For TaN (WC type), I searched for the share of Ta replaced by Nb that brings the bulk modulus to 338.62 GPa ± 1.00 GPa. All runs used PBE in the unnamed code. In this setup, runs are possible only at 0, 33.3, 66.7 and 100 %.

Starting point: 66.7 %, result 321.33 GPa. With the value too low and only one run done, I chose 0 % as a probe. It gave 338.19 GPa. The result lies within the tolerance of the target, so no further runs are needed.